We have 16 films that contain phosphorus and want one whose electron affinity is 3.853 eV, give or take 0.080 eV. The electron affinity is calculated with GPAW 26.7.0 at the LDA level, one crystal at a time. These calculations start from crystal structures that had been relaxed with another method, namely r2SCAN. The table below lists the band gap of each candidate, taken from earlier calculations.

| candidate | crystal structure | film | band gap (eV) |
|---|---|---|---|
| Ba2TlPCl2(11-20) | P-6m2 | 8.9 Å | 0.41 |
| CaZn2P2(10-11) | P-3m1 | 12.3 Å | 0.89 |
| Ca2PI(11-20) | R-3m | 4.3 Å | 1.49 |
| Al3Ga2P5(010) | Cm | 3.9 Å | 2.09 |
| BPS4(100) | I-4 | 13.2 Å | 2.06 |
| Ga4InP5(010) | Cm | 3.9 Å | 1.82 |
| Al2GaAs2P(010) | Imm2 | 11.9 Å | 1.05 |
| Al2AsP(11-20) | R3m | 7.9 Å | 1.24 |
| AlP(11-20) | wurtzite | 15.4 Å | 1.80 |
| YPO4(110) | I4_1/amd | 12.2 Å | 4.74 |
| Al2PN(11-20) | R3m | 8.7 Å | 0.72 |
| GaBP2(11-20) | R3m | 7.1 Å | 0.74 |
| Cd2PCl(11-20) | P3m1 | 6.4 Å | 1.00 |
| AlGa2AsP2(11-20) | P3m1 | 7.9 Å | 1.15 |
| OsP2(010) | Pnnm | 14.7 Å | 0.50 |
| Ga5As4P(100) | Imm2 | 4.0 Å | 1.61 |

A helpful pattern from earlier results on films that contain phosphorus is that a larger band gap usually comes with a smaller electron affinity. We follow it when choosing.

First, BPS4(100): the calculation gives 3.279 eV. We are below the target, so we go to Al2AsP(11-20), whose band gap is smaller at 1.24 eV. This gives 4.480 eV. Fitting a straight line to the last two results, we expect the target near a band gap of 1.67 eV. We try Ga5As4P(100), the nearest remaining candidate at 1.61 eV, and get 3.901 eV. The result is near enough to 3.853 eV, and this crystal is the one we wanted.